Which of 12 crystals that contain lead has a mean nearest-neighbour distance of 2.17 Å, within 0.05 Å? We calculated the mean nearest-neighbour distance with PBE in SIESTA 5.4.2, one candidate at a time. Below, each candidate is listed together with its known mean atomic mass.

| candidate | structure | mean atomic mass (u) |
|---|---|---|
| Pb4Te3S | Cmmm | 155.46 |
| Cs4PbBr6 | R-3c | 110.75 |
| La2SnPbO6 | R-3 | 69.97 |
| CsPbF3 | cubic perovskite | 79.42 |
| CuHgPb2O4 | P4/mmm | 92.82 |
| V2Pb3O7 | I4/mmm | 69.62 |
| Li4HgRh2Pb | R3m | 80.17 |
| Si5Sn2Pb | Pm | 73.13 |
| CaHf2PbO6 | P4/mmm | 70.03 |
| In3Pb2 | C2/m | 151.77 |
| Si8GePb3 | Cm | 76.58 |
| Pb6SeS5 | C2/m | 123.54 |

Earlier results for crystals that contain lead show that those with a higher mean atomic mass mostly have a larger mean nearest-neighbour distance. This trend was used to guide the choice among the candidates. We began with In3Pb2, for which the mean nearest-neighbour distance is 3.41 Å. Since the result is too high, V2Pb3O7, whose mean atomic mass is lower at 69.62 u, was calculated next, giving 2.13 Å. With the tolerance met, this crystal is identified as the one sought.